# Tuning the density of GeO2 (Fd-3m) by biaxial strain in the (110) plane

Using SIESTA with AM05, I determine at which biaxial strain in the (110) plane the density of GeO2 (Fd-3m) is 2.73 g/cm³, to within 0.01 g/cm³. The set of settings I can compute is fixed to -2, -1, 0, +1 and +2 %, and no other setting can be checked.

The first run, at -2 %, gives 2.75 g/cm³. The result so far is too high. Since stretching a crystal usually lowers its density, I move to -1 %, which gives 2.72 g/cm³.

The result lies within the tolerance. I end the search after two runs. Interpolating between the runs, I would expect exactly 2.73 g/cm³ at about -1.33 %.